Solution: choosing among crystals of two elements by density

Here the candidates are 12 crystals of two elements, and the target is a density of 2.72 g/cm³ within 0.40 g/cm³. We compute it with PET-MAD-S 1.6 in UPET for one crystal at a time.

The following table gives the known mean atomic mass of each candidate.

| candidate | mean atomic mass (u) |
|---|---|
| BaSi6 (Cmcm) | 44 |
| La2O3 (Ia-3) | 65 |
| MgB2 (P6/mmm) | 15 |
| Si3C (P-4m2) | 24 |
| Si3Sn (R3m) | 51 |
| Ag3Au2 (R-3m) | 144 |
| Mg3Cu5 (Amm2) | 49 |
| Si5Sn (P3m1) | 43 |
| IrRu3 (Pmm2) | 124 |
| NbGe2 (I4/mmm) | 79 |
| Co3S4 (Fd-3m) | 44 |
| InP (rock salt) | 73 |

Previous results for crystals of two elements indicate that the density is mostly higher when the mean atomic mass is higher. That helps us choose among the candidates. We start with Co3S4 and obtain 5.14 g/cm³. That is too high, so the next candidate has a lower mean atomic mass: Si3C, with 24 u. It gives 2.76 g/cm³. This is the crystal that meets the target of 2.72 g/cm³, so the search is complete.